A target Debye temperature among crystals with the antifluorite structure

The question is which of 11 crystals with the antifluorite structure has a Debye temperature of 182.4 K. A tolerance of 10.0 K is allowed. Each candidate is calculated one at a time with PBE in VASP 6.6.1.

From earlier calculations we have the following volumes per atom.

| candidate | volume per atom (Å³) |
|---|---|
| Ir2Sb | 18.629 |
| Ru2P | 14.199 |
| Hg2Sn | 29.761 |
| Al2Pt | 17.503 |
| Mg2Pb | 27.555 |
| Be2C | 6.771 |
| Li2Se | 18.044 |
| Li2Te | 23.042 |
| Mg2Ge | 21.987 |
| Al2Cu | 16.142 |
| Ir2P | 14.555 |

The choice rests on earlier results for crystals with the antifluorite structure. There, a larger volume per atom mostly comes with a lower Debye temperature. First candidate: Al2Cu, with a Debye temperature of 479.9 K. The result lies above the target. So we move to a larger volume per atom. Mg2Ge, with 21.987 Å³, gives 438.4 K. This is too high. So a crystal with a larger volume per atom comes next. That is Li2Te, with a volume per atom of 23.042 Å³. It gives 270.9 K. Too high. The next candidate needs a larger volume per atom. We take Mg2Pb, at 27.555 Å³. The result is 211.6 K. The value is too high. We choose Hg2Sn, whose volume per atom is larger, at 29.761 Å³. It returns 44.4 K. The search is complete, with no crystal found. The bounds on the volume per atom are 27.555 Å³ and 29.761 Å³. They come from the results so far together with the guiding rule. Every untried candidate lies outside them. The closest result belongs to Mg2Pb, at 211.6 K.